# Ionisation energy across films with (001) faces: search for a target value

This search looks for a crystal with an ionisation energy of 4.542 eV, within 0.100 eV, among 9 films with (001) faces. Each candidate in turn gets an r2SCAN calculation in the unnamed code. Earlier calculations provide the following values of the mean nearest-neighbour distance for the candidates.

```
candidate      crystal structure    film  mean nearest-neighbour distance (Å)
Li9Bi2Sb(001)               Immm  14.0 Å                                2.769
RbCl(001)              rock salt   6.7 Å                                3.253
Sr2NF(001)                 Fd-3m  13.2 Å                                2.558
KNa2SbS4(001)              I-42m   7.8 Å                                2.585
BaMoO4(001)               I4_1/a   9.5 Å                                1.929
ZrHfO4(001)              P-42_1m   6.4 Å                                1.953
ZnSb(001)                   Pbca   4.0 Å                                2.515
Nb2Cu3O8(001)                P-1   5.8 Å                                1.850
PbS(001)               rock salt  12.0 Å                                2.705
```

The choice follows a trend in earlier results for films with (001) faces: where the mean nearest-neighbour distance is larger, the ionisation energy is mostly lower.

First, we calculate ZrHfO4(001) and obtain 6.569 eV. Since the value is too high, the next choice is Sr2NF(001), with a larger mean nearest-neighbour distance of 2.558 Å. The calculation returns 2.525 eV. Since the value is too low, the next choice is ZnSb(001), with a smaller mean nearest-neighbour distance of 2.515 Å. The calculation returns 4.607 eV. That identifies the crystal in question, which ends the search after three runs.